Strain along [001] under uniaxial stress as a route to a target minimum direct gap in Ba2TiSnO6 (P4/mmm)

For Ba2TiSnO6 (P4/mmm), the aim is a minimum direct gap of 2.68 eV, within 0.01 eV, and the strain along [001] under uniaxial stress needed for it is sought through calculations with PBE in VASP 6.6.1. Runs could be performed at -2.4, -1.2, 0, +1.2 and +2.4 % and at no other settings.

To begin with, a run at 0 % gives 2.64 eV. The value falls short of the target, and with only one run the direction is unknown. A second run at -1.2 % gives 2.71 eV. No setting met the target. The neighbouring settings -1.2 % and 0 % bracket the target of 2.68 eV, but neither result falls within the tolerance. The closer of the two is -1.2 %, with 2.71 eV, and a straight line between the two results reaches the target at about -0.7 %.